I wanted to know at which biaxial strain in the (001) plane the density of Ti2Sn2Te3S5 (Pm) would come to 5.23 g/cm³, within 0.02 g/cm³. This was worked out with PBE+D3(BJ) calculations in VASP. We were able to run the calculations at -2.4, -1.2, 0, +1.2 and +2.4 % and at no other settings.

I started at 0 %, which gave 5.11 g/cm³. At this point the value was too low. From physics, stretching a crystal usually lowers its density. Following this, -1.2 % was run next and gave 5.18 g/cm³. A linear estimate based on the last two runs gave about -2.1 %. The run at the nearest available setting, -2.4 %, gave 5.26 g/cm³. The search ended without a suitable setting. The target of 5.23 g/cm³ lay between the results for -2.4 % and -1.2 %, which are neighbouring settings, but neither result was within the tolerance. The closer one was -2.4 %, with 5.26 g/cm³, and a straight line between the two results reached the target at about -2.0 %.